Here we ask which of 15 crystals that contain antimony comes within 0.60 Å³ of a volume per atom of 14.72 Å³. Calculations with LDA in GPAW are run for one candidate after another. The mean atomic mass of the candidates is already available and is listed here.

```
candidate       structure  mean atomic mass (u)
B2SbAs                R3m                  54.6
AlInSbAs             Pmm2                  84.6
Al2In4B2Sb3As5       Amm2                  79.7
LiSb               P4/mmm                  64.4
GeSb2S4             I-4m2                  63.5
GaSb             wurtzite                  95.7
NaSbN2               R-3m                  43.2
AlGaSbAs             Pmm2                  73.3
AlIn2Sb2As           Imm2                  95.8
In2SbAs             P-4m2                 106.6
GaSb             P4_2/mnm                  95.7
SrAuSb           P6_3/mmc                 135.5
Al2BiSb             P-4m2                  96.2
Li2PdSb             F-43m                  60.5
NaSbTe2              R-3m                 100.0
```

We can use what earlier results tell us about crystals that contain antimony. In these, the ones with a higher mean atomic mass mostly also have a larger volume per atom, and this steers the search.

Our first calculation is for SrAuSb, with a result of 26.40 Å³.

That is too high, so next we take a crystal with a lower mean atomic mass: AlInSbAs, whose mean atomic mass is 84.6 u. It gives 27.52 Å³.

The result for AlInSbAs moved away from the target, against the rule of thumb, so mean atomic mass is not all that matters. The search goes on. We are too high, which points to a crystal with a lower mean atomic mass. With 43.2 u, NaSbN2 fits, and it gives 12.06 Å³.

Drawing a straight line through the last two results, we expect the target near a mean atomic mass of 50.3 u. The closest remaining candidate is B2SbAs, at 54.6 u, which gives 15.30 Å³.

This is the crystal we were looking for.